The aim is to find which of 9 point defects in crystals that contain sulfur has a change in volume per atom of 0.77 % within 0.07 %. Calculations with PBE+D3(BJ) in the unnamed code treat the candidates one after the other. The table below gives the distance to the site's neighbours of every candidate from earlier calculations.

```
candidate  crystal structure                                         defect  mean distance to neighbours (Å)
W4SeS7                  P3m1                     Nb-doped, cell of 48 atoms                            2.436
HfNbS4                 P-3m1                      V-doped, cell of 24 atoms                            2.438
Pt3Se4S2                P3m1                      P-doped, cell of 36 atoms                            2.423
ReSnS4                 P-6m2                     Se-doped, cell of 24 atoms                            2.578
ZrHfTe2S2               P3m1                                        12.5% I                            2.937
NbWSeS3                 P3m1                     As-doped, cell of 24 atoms                            2.544
ReMo3S8                 Pmm2                                       6.25% Br                            2.619
Hf2Te2SeS                 Cm                      I-doped, cell of 24 atoms                            2.936
NbMoS4                 P-6m2  25% N, +3% biaxial strain in the (0001) plane                            2.084
```

Among point defects in crystals that contain sulfur, earlier results indicate that the distance to the site's neighbours and the change in volume per atom mostly rise together, with a larger distance to the site's neighbours pointing to a larger change in volume per atom. This guides the search. The search begins with ReMo3S8 with 6.25% Br, which yields 1.19 %. To bring the value down, we move to Se-doped ReSnS4, which has a smaller distance to the site's neighbours (2.578 Å). Its result is 0.81 %. The value matches the target of 0.77 % within the tolerance, so this crystal ends the search after two runs.